At what strain along [110] under uniaxial stress does the density of CaOsO3 (I4/mcm) reach 7.843 g/cm³, to within 0.005 g/cm³? This is answered with a series of PET-MAD-S 1.6 calculations in UPET. The workflow supports runs at the following settings only: 0, +0.75, +1.5 and +2.25 %.

At +1.5 %, the initial run yields 7.871 g/cm³. Because stretching a crystal usually lowers its density and the current value is too high, the workflow selects +2.25 % as the next setting. It returns 7.840 g/cm³. As this falls within the tolerance, the search is complete after two runs.